### A target band gap among crystals that contain sulfur

Task: among 13 crystals that contain sulfur, find one whose band gap is 2.034 eV, within 0.070 eV. The band gap comes from GLLB-SC calculations in GPAW 26.7.0, done one at a time. The structures come from an earlier relaxation with r2SCAN. The known mean atomic masses of the candidates are listed below.

\begin{tabular}{lr}
\hline
candidate & mean atomic mass (u) \\
\hline
MgZn2HgS4 (Pm) & 60.5 \\
BePb2SeS2 (P3m1) & 94.4 \\
AgGaS2 (I-42d) & 60.4 \\
InTlS2 (R-3m) & 95.8 \\
ZrGeSn2Se4S4 (C2) & 70.4 \\
Cd5PbS6 (Cm) & 80.1 \\
Zn3Cd3TeS5 (P3m1) & 68.4 \\
Zn3Cd2HgS6 (P1) & 67.8 \\
ZrHfSn2S8 (C2/m) & 63.6 \\
BaZrS3 (Pnma) & 64.9 \\
BaCSNCl (P2\_1/m) & 46.2 \\
TiS2 (I-42d) & 37.3 \\
Zn2TeS (R3m) & 72.6 \\
\hline
\end{tabular}

Earlier results for crystals that contain sulfur show that those with a higher mean atomic mass mostly have a smaller band gap. This guides the choice of the next candidate.

InTlS2 is calculated first. The result is 1.429 eV. The value lies below the target, so the next candidate needs a lower mean atomic mass. Cd5PbS6, with 80.1 u, gives 2.081 eV. This is the crystal the search was aiming for.